For C (diamond), the aim is a band gap of 6.938 eV within 0.008 eV, reached by varying the pressure. The runs use SCC-DFTB in DFTB+ 25.1. Runs can be carried out at 0, 3, 6, 9 and 12 GPa, and at no other setting.

Starting at 3 GPa, the calculation returns 6.974 eV.

This value is too high, and a single run does not show which direction to take, so a second run is made at 9 GPa. It gives 7.050 eV.

Following a straight line through the two latest results leads to about 0.2 GPa. The nearest setting, 0 GPa, produces 6.935 eV.

The target of 6.938 eV is thereby met within the tolerance, and the search ends after three runs.